Which strain along [0001] under uniaxial stress gives the basal-plane phonon-limited resistivity at 300 K we want for ReB2 (P6_3/mmc)

For ReB2 (P6_3/mmc) we search for the strain along [0001] under uniaxial stress that gives a basal-plane phonon-limited resistivity at 300 K of 12.18 μΩ cm within 0.04 μΩ cm. Each run is a PBEsol calculation in the unnamed plane-wave code. Calculations can be done at -1, -0.5, 0, +0.5 and +1 %, and at no other setting.

At +1 % the result is 12.52 μΩ cm. With the first run at an end of the range and its value too high, there is just one side left to search. Next in line is 0 %, giving 12.09 μΩ cm. With the target bracketed by the runs at 0 % and +1 %, +0.5 % is the natural next choice. It gives 12.30 μΩ cm. Between the neighbouring settings 0 % and +0.5 % the result passes through 12.18 μΩ cm, but neither run lands within the tolerance. The nearest is 0 % with 12.09 μΩ cm. A straight line between the two results puts the crossing at about +0.21 %. No setting is found.